## The minimum direct gap of crystals of two elements: looking for a match

Here, 12 crystals of two elements are candidates for a minimum direct gap of 5.058 eV, with a tolerance of 0.100 eV. Their minimum direct gaps are calculated singly with HSE06+D3(BJ), run in the unnamed code, until one fits. For each candidate, the volume per atom is already known from previous calculations:

| candidate | volume per atom (Å³) |
|---|---|
| HfO2 (CdI2 type) | 13.6 |
| HC2 (P2_1/c) | 9.5 |
| H5C7 (P2_1) | 9.5 |
| SO2 (Aea2) | 18.1 |
| SnF4 (C2/c) | 11.1 |
| ZrS3 (P2_1/m) | 19.8 |
| V2O5 (P2_1/m) | 11.1 |
| In2S3 (Cmc2_1) | 22.9 |
| SnS2 (R-3m) | 21.8 |
| NiO2 (P6_3mc) | 9.7 |
| HgSe (P3_221) | 24.9 |
| In2O3 (Cmc2_1) | 12.1 |

In crystals of two elements, as earlier calculations show, a larger volume per atom mostly coincides with a smaller minimum direct gap. The search takes this tendency as its guide.

For HfO2, the first crystal examined, the result is 6.596 eV. Too high, then. Moving to a larger volume per atom leads to ZrS3 (19.8 Å³), for which the calculation returns 2.025 eV. The result falls short of the target, and the search turns to a smaller volume per atom. The choice is SO2, at 18.1 Å³, which yields 5.035 eV. This crystal fulfils the requirement, and no further candidates need to be examined.